A target band gap among crystals of space group C2

The question is which of 12 crystals of space group C2 has a band gap of 2.477 eV, within 0.200 eV. I calculated the band gap with G0W0@PBE in VASP, one candidate at a time. For the geometries, I used structures that had already been relaxed with PBEsol, a different method.

For each candidate, the mean atomic mass is already available:

| candidate | mean atomic mass (u) |
|---|---|
| Si3SnO8 | 27.58 |
| GeSnSe2S2 | 68.90 |
| Al2Cu2SeS3 | 44.53 |
| ZrSi2O6 | 27.04 |
| Li4YTaO6 | 32.80 |
| Sn2CO6 | 38.38 |
| Si2CO6 | 18.24 |
| TaNb3N4 | 64.46 |
| GeC3O8 | 19.72 |
| TiSi2O6 | 22.23 |
| YScSi2O7 | 27.46 |
| Ti2SiO6 | 24.42 |

Among crystals of space group C2, the earlier data show mean atomic mass and band gap mostly moving in opposite directions: a higher mean atomic mass usually means a smaller band gap. The choice of candidates follows that. Starting with YScSi2O7, the calculated band gap is 7.628 eV. That's above the target. Next is TaNb3N4, whose mean atomic mass is higher at 64.46 u, and it gives 0.677 eV. Since the result is below the target, I picked a crystal with a lower mean atomic mass, Al2Cu2SeS3 with 44.53 u, and got 2.280 eV. This one meets the target of 2.477 eV, so the search ends here after three runs.